### Tuning the volume per atom of Ca2ZnN2 (I4/mmm) by share of Ca replaced by Sr

For Ca2ZnN2 (I4/mmm), we look for the share of Ca replaced by Sr that gives a volume per atom of 17.22 Å³ within 0.10 Å³, using PBEsol calculations in VASP. We restrict the calculations to the settings 0, 25, 50, 75 and 100 %, since the setup admits no others.

The first run, at 100 %, gives 18.61 Å³. With the first setting at the edge of the range and its value too high, the search has only one direction to go. It proceeds to 50 %, which gives 17.25 Å³. This lies within the tolerance, and the search ends after two runs.